Among 9 crystals of space group Imm2, one with a formation energy of -0.5579 eV/atom (tolerance 0.0800 eV/atom) is sought. Candidates are calculated one after the other with LDA in Quantum ESPRESSO.

For each candidate, the mean nearest-neighbour distance is already known from previous calculations. The values are:

```
candidate  mean nearest-neighbour distance (Å)
Hf3TiN4                                   2.18
Zr3MoN2                                   2.13
Si2Ge3Sn                                  2.41
HfTiV2O8                                  1.88
ZnCd2Te2S                                 2.57
GaIn2P3                                   2.40
Hf3Si3As8                                 2.46
Al3As2P                                   2.38
CuAuSn2                                   2.61
```

Earlier results for crystals of space group Imm2 show that those with a larger mean nearest-neighbour distance mostly have a higher formation energy. This guides the choice of the next candidate.

1. A first calculation, for Zr3MoN2, yields -1.2936 eV/atom.
2. To bring the value up, we go to a larger mean nearest-neighbour distance. The candidate Al3As2P, at 2.38 Å, gives -0.5096 eV/atom.

Since this is within the tolerance of the target, no further crystals need to be examined.